Problem: which of 11 crystals of three elements has an effective electron mass of 1.1 mₑ within 0.1 mₑ? The effective electron mass is calculated one candidate at a time with PBEsol in GPAW 26.7.0.

Values of minimum direct gap for the candidates, from earlier calculations:

| candidate | structure | minimum direct gap (eV) |
|---|---|---|
| GaInSe2 | Pmn2_1 | 1.068 |
| ZrSi3O8 | C2/m | 3.003 |
| Cd4SeS3 | Pm | 0.848 |
| TlPbBr3 | R-3c | 2.188 |
| Na2ZnSe2 | Ibam | 1.841 |
| Sn2SeO3 | R-3m | 1.650 |
| CsScSe2 | R-3m | 1.897 |
| Si2CO6 | C222 | 5.947 |
| HfCoBi | half-Heusler | 1.517 |
| TiOsTe | half-Heusler | 0.632 |
| MgBe3Te4 | P-43m | 2.178 |

Earlier results for crystals of three elements show that those with a larger minimum direct gap mostly have a larger effective electron mass. This guides the choice of the next candidate.

GaInSe2 is calculated first. Its effective electron mass is 0.2 mₑ.

Since the value lies below the target, ZrSi3O8 is chosen for its larger minimum direct gap of 3.003 eV. It yields 1.1 mₑ.

This crystal is the one sought, and the search ends after two runs.